The minimum direct gap of ScAlN2 (P4/mmm) is to be brought to 1.872 eV, with a tolerance of 0.004 eV, by varying the biaxial strain in the (001) plane. All values are obtained from HSE06 calculations in PySCF. The crystal structures had been relaxed with r2SCAN before these calculations were made. Only a limited set of settings is available for the calculations, namely 0, +1.2, +2.4 and +3.6 %.

First, the calculation is carried out at 0 %. The result is 1.808 eV. The first run was made at the extreme setting, and the value obtained is too low. Only settings on one side remain, so +2.4 % is taken next. It gives 1.872 eV. The value of 1.872 eV at +2.4 % is close enough to 1.872 eV, so no further runs are required.